# Locating a target Debye temperature among crystals of three elements

Calculations with PET-OMAD-S in UPET, one candidate at a time, are to find which of 12 crystals of three elements has a Debye temperature of 192.40 K within 20.00 K.

The following table gives, for each candidate, the volume per atom obtained in earlier calculations.

<table>
<tr><th>candidate</th><th>volume per atom (Å³)</th></tr>
<tr><td>Zr3HfSi8 (Amm2)</td><td>16.2</td></tr>
<tr><td>SrCd2As2 (P-3m1)</td><td>25.0</td></tr>
<tr><td>IrWO4 (Cmmm)</td><td>11.0</td></tr>
<tr><td>W5Mo2C7 (Cm)</td><td>10.3</td></tr>
<tr><td>Lu3TlC (Pm-3m)</td><td>21.1</td></tr>
<tr><td>IrMoO5 (Amm2)</td><td>12.9</td></tr>
<tr><td>Li6ZnCu (P-6m2)</td><td>15.6</td></tr>
<tr><td>InB2P3 (I-4m2)</td><td>15.3</td></tr>
<tr><td>V3B2C (Amm2)</td><td>9.5</td></tr>
<tr><td>Sc2SbP (P4/mmm)</td><td>21.4</td></tr>
<tr><td>Si7GeC2 (Cm)</td><td>15.7</td></tr>
<tr><td>CsLi3S2 (P-3m1)</td><td>31.2</td></tr>
</table>

For crystals of three elements, earlier results show that a larger volume per atom mostly goes with a lower Debye temperature, and this guides the choice. The first candidate is Li6ZnCu, with a Debye temperature of 292.11 K. Too high. Moving to a larger volume per atom, the next candidate is Lu3TlC (21.1 Å³), which gives 281.33 K. Since the result lies above the target, the next candidate should have a larger volume per atom. The choice is SrCd2As2 (25.0 Å³), giving 244.06 K. A straight line through the two latest results suggests a volume per atom near 30.4 Å³. The remaining crystal closest to it is CsLi3S2 (31.2 Å³), with a result of 147.32 K. After four runs, the search closes without a match. The guiding rule and the data gathered point to a volume per atom between 25.0 Å³ and 31.2 Å³, but none of the remaining candidates lies there. The nearest value obtained was that of CsLi3S2, at 147.32 K.